Let's find, for Mo2Se3S (single layer), the biaxial strain in its plane at which the mean nearest-neighbour distance is 2.4793 Å, allowing 0.0010 Å either way. The calculations are done with r2SCAN in VASP. Our options for the calculation are -1.5, -0.75, 0, +0.75 and +1.5 %. Any answer has to be one of these.

We start at 0 % and get 2.4682 Å.

So far the result is too low. We know that stretching a crystal usually moves its atoms apart. That points us to +1.5 %, which comes out at 2.4794 Å.

That is within the tolerance, so we stop.

If we interpolate between the runs, we'd hit exactly 2.4793 Å at roughly +1.487 %.